Question: which of these 10 crystals of space group Cm that contain platinum reaches a volume per atom of 12.3 Å³, within 0.4 Å³? I answer it by calculating candidates one by one with PBEsol in VASP 6.6.1. For every candidate the mean atomic mass is known beforehand:

| candidate | mean atomic mass (u) |
|---|---|
| Co2Pt5IrSi8 | 94 |
| PtWTe2S2 | 116 |
| Co2Ni4PtIrSi8 | 60 |
| CoNi4Pt3Si8 | 69 |
| PtSnTe2S2 | 106 |
| Mn2CdPtSb2 | 110 |
| CoNi3Pt2 | 104 |
| NiPd6PtSi4Ge4 | 81 |
| NiPdPt2Ir4Si8 | 97 |
| CoPt6IrSi8 | 103 |

In earlier results for crystals of space group Cm that contain platinum, the volume per atom is mostly larger when the mean atomic mass is higher. This tells me which candidate to try.

The first candidate is Mn2CdPtSb2. Its volume per atom is 21.5 Å³. The value is too high, so the next candidate is CoNi4Pt3Si8, with a lower mean atomic mass of 69 u. It yields 12.9 Å³. Linear estimate: a mean atomic mass of about 66 u. Among the remaining crystals Co2Ni4PtIrSi8 is closest, with 60 u, and I find 12.5 Å³. That matches the target of 12.3 Å³ within the tolerance, so I stop here.